Question: at which biaxial strain in the (010) plane does the in-plane stress of InPd2Sb (Pmma) reach 1.7 GPa, within 0.2 GPa? The answer is obtained from PBE calculations in VASP. Calculations are available only at -2, -1, +1 and +2 %.

The first run, at +1 %, gives 1.0 GPa. The result is too low. The next setting, +2 %, was taken on the side indicated by the fact that more stretching needs more tensile stress. It gave 1.8 GPa. This satisfies the tolerance for the target value 1.7 GPa, and the search ends after two runs. The setting for exactly 1.7 GPa, interpolated from the runs, is about +1.88 %.